# Finding the pressure at which AlB5N6 (Cm) reaches a target minimum direct gap

Which pressure gives AlB5N6 (Cm) a minimum direct gap of 5.478 eV? We accept results within 0.005 eV. The calculations use VASP with LDA. Only a fixed set of settings can be used. These are 0, 4, 8 and 16 GPa.

The first setting is 0 GPa. It gives 5.453 eV. The first run used the setting at one end of the range, and its result was too low. Only settings on one side remain. The next run uses 8 GPa and gives 5.505 eV. A straight line through the last two runs reaches the target at about 3.8 GPa. The nearest available setting is 4 GPa. It gives 5.479 eV. That is within the tolerance, so the search stops here.